Matching a set band gap within crystals that contain zirconium

Using RPBE in GPAW 26.7.0, the band gap is calculated candidate by candidate until one of the 11 crystals that contain zirconium comes within 0.20 eV of 2.83 eV. Before these calculations, the crystal structures had been relaxed with PBEsol.

The mean atomic mass is already known for every candidate and is listed below.

| candidate | mean atomic mass (u) |
|---|---|
| ZrTiSi2 (P2_1/m) | 48.8 |
| ZrGeO4 (Pc) | 38.0 |
| BaZr2PbO6 (Pmm2) | 62.3 |
| ZrO2 (P4_2/mnm) | 41.1 |
| Mg2ZrTiO6 (R3) | 28.4 |
| ZrSnPb2O6 (Pmm2) | 72.0 |
| ZrTaSi2 (P2_1/m) | 82.1 |
| BaZr2SnO6 (Pmm2) | 53.4 |
| Li2ZrF6 (P-31m) | 24.3 |
| ZrHf2TiO8 (Pmm2) | 52.0 |
| ZrHfC2 (Imma) | 73.4 |

Among crystals that contain zirconium, a higher mean atomic mass has mostly gone with a smaller band gap in earlier results, and the search uses this as a guide. The first candidate is ZrSnPb2O6, and its band gap comes out as 2.32 eV. Too low. The search turns to BaZr2SnO6, whose mean atomic mass of 53.4 u is lower, and finds 2.86 eV. Here the search is complete. This is the crystal that matches 2.83 eV.